## Finding a crystal with a target longitudinal speed of sound among crystals of space group C2/m that contain oxygen

I ask which of 11 crystals of space group C2/m that contain oxygen has a longitudinal speed of sound of 4.240 km/s, within 0.090 km/s, and calculate the longitudinal speed of sound one candidate at a time with MACE-MPA-0 in MACE. The following table lists the mean atomic mass of all candidates, which is known beforehand.

```
candidate	mean atomic mass (u)
AlIn2Cu3O6	45
MgTiO3	24
CaZnO2	34
In4SiO8	47
AlGa2Ag3O6	49
ScGa4In3O12	43
Zr2TiSiO8	32
NaLa3Au2O6	77
Ba2TiRuO6	52
Sr2HfTiO6	50
HfGa4O8	45
```

Among crystals of space group C2/m that contain oxygen, a higher mean atomic mass has mostly gone with a lower longitudinal speed of sound in earlier results, and I rely on this to choose among the candidates.

For the first candidate, MgTiO3, the calculation gives 7.365 km/s. Too high. A crystal with a higher mean atomic mass comes next, namely Ba2TiRuO6 at 52 u, which gives 5.960 km/s. The result exceeds the target. I therefore choose NaLa3Au2O6, whose mean atomic mass is higher at 77 u, and obtain 4.189 km/s. The value agrees with 4.240 km/s within the tolerance, so this crystal is the answer to the search.